# BaTiO3 (R3m): minimum direct gap as controlled by pressure

The question addressed here is what pressure gives BaTiO3 (R3m) a minimum direct gap of 2.25 eV, to within 0.03 eV. Each step is a calculation with PBEsol, carried out in VASP. The available settings are limited to 0, 4, 8 and 16 GPa.

At 0 GPa, the starting point, the result is 2.52 eV. The first run used a setting at one end of the available range, and its value was too high. Only settings on one side therefore remain, and the next is 8 GPa, which gives 1.97 eV. Drawing a straight line through the last two results puts the target near 3.9 GPa. At 4 GPa, the nearest setting available, the value is 2.24 eV. This is within the tolerance of the target, so the search ends here.